At what biaxial strain in the (0001) plane does LuBO3 (R-3c) get a strain normal to the plane of −1.11 %, within 0.30 %? Calculations with r2SCAN in VASP 6.6.1 answer that. As for the grid, it covers -2, -1, +1 and +2 % and nothing in between, since no other settings could be run.

The first run, at +2 %, gives −2.48 %.

So far the result is too low, and a crystal that is stretched in a plane usually gets thinner across it. That points to −1 %, and running it gave 1.24 %.

Drawing a straight line through the last two points puts the target near +0.9 %. At +1 %, the closest setting available, the result is −1.22 %.

With that, the target is met within tolerance and no further runs are needed.